Among 11 crystals of three elements, we look for one with an elastic constant C33 of 106.24 GPa, to within 6.00 GPa. Each candidate is calculated in turn, with MACE-MPA-0 in MACE. From earlier calculations we already know the volume per atom of each candidate:

| candidate | volume per atom (Å³) |
|---|---|
| ZnCuTe2 (P4/mmm) | 22.2 |
| CuSnO2 (P4/nmm) | 16.5 |
| Y2SeC (R-3m) | 20.3 |
| Be3PbO4 (P-62c) | 10.7 |
| Cr3Fe3Ge2 (P-6m2) | 11.8 |
| In4AsP3 (R-3m) | 21.7 |
| Al2CoMo (P4/mmm) | 13.3 |
| Al3GaS6 (R3) | 17.9 |
| MgGa2N2 (R-3m) | 11.9 |
| Fe6CoNi5 (P4/mmm) | 11.4 |
| LaGd3O6 (P3m1) | 15.0 |

The choice is guided by earlier results for crystals of three elements, in which those with a larger volume per atom mostly have a lower elastic constant C33.

The first candidate is Fe6CoNi5, and its elastic constant C33 comes out as 273.42 GPa. Since the result is above the target, we pick In4AsP3, with a larger volume per atom of 21.7 Å³. Result: 107.50 GPa. So this is the crystal we wanted, and the search ends here.